Using HSE06@PBE in GPAW, we look for the biaxial strain in the (0001) plane at which AlGaInN3 (P3m1) reaches a minimum direct gap of 1.61 eV, allowing 0.01 eV either way. The structures used here come from an earlier relaxation with PBEsol. The available settings are 0, +0.75, +1.5 and +2.25 %, and no others can be run.

The first run, at +1.5 %, gives 1.64 eV. The value is too high, but one run does not show the direction. We try +2.25 % next and get 1.67 eV. Drawing a straight line through the last two results puts the target near +0.75 %. We run the closest setting, +0.75 %, and get 1.61 eV. This is close enough to the target of 1.61 eV, which ends the search after three runs.

For reference, this is the full list of runs, oldest first:

```
strain (%),minimum direct gap (eV)
1.5,1.64
2.25,1.67
0.75,1.61
```